We have 9 crystals of space group P4/mmm. We want one with a net spin moment per atom of 1.6 μB, give or take 0.1 μB. Each candidate is calculated in turn, using AM05 in SIESTA. Keep in mind where the structures come from. They were relaxed earlier with PBE. The table below lists the density of states near the Fermi level for each candidate. These values come from earlier calculations.

```
candidate  DOS within 0.2 eV of the Fermi level (states/eV per atom)
CaFe2PbO6                                                      0.223
MnGa                                                           0.507
SrFe2PbO6                                                      0.220
FePd                                                           0.722
Fe2NiRu                                                        1.752
Mn3Zn2Al                                                       0.751
BaFe2PbO6                                                      0.232
Al2CoCu                                                        0.506
Fe2CoNi                                                        1.230
```

Among crystals of space group P4/mmm, a higher density of states near the Fermi level mostly goes with a larger net spin moment per atom. This guides our choice.

First up: Al2CoCu. We get a net spin moment per atom of 0.1 μB.

Since the value is too low, a crystal with a higher density of states near the Fermi level is chosen next. This is Fe2NiRu, with 1.752 states/eV per atom, and it gives 1.7 μB.

So this is the crystal that matches the target of 1.6 μB. The search ends.